# Selection from crystals of space group P3m1 that contain phosphorus by density

Among 10 crystals of space group P3m1 that contain phosphorus, one with a density of 3.50 g/cm³, within 0.10 g/cm³, was to be found. Candidates were calculated one at a time with r2SCAN in GPAW.

For each candidate, the mean atomic mass, which was known beforehand, is given in the following table.

```
candidate,mean atomic mass (u)
InBSbP,70
AlGa2SbP2,58
IrPbAsP,126
GaBPN,31
ScAlP2,33
AlGa2P3,43
GaInP2,62
AlGaInP3,51
AlBPN,21
InBPN,43
```

Earlier results for crystals of space group P3m1 that contain phosphorus show that those with a higher mean atomic mass mostly have a higher density, and this was used to guide the choice of candidates.

The search was started with AlGa2SbP2, which gave 4.18 g/cm³. Too high a result was obtained, and the next candidate, AlGa2P3, was picked for its lower mean atomic mass of 43 u. Its result is 3.49 g/cm³. The search ended with AlGa2P3: its value of 3.49 g/cm³ meets the target, after two runs.